Which biaxial strain in the (110) plane gives Si5GeN8 (I-4) a density of 4.04 g/cm³? The tolerance is 0.01 g/cm³. Runs with r2SCAN in VASP 6.6.1 settle this. Only the settings -2, -1, 0, +1 and +2 % are available for runs.

A first calculation at 0 % yields 3.93 g/cm³.

The result up to now is too low. The relevant fact is that stretching a crystal usually lowers its density. This points toward -2 %. At -2 % the value is 4.04 g/cm³. With 4.04 g/cm³, the run at -2 % lies within the tolerance. The search is complete after two runs.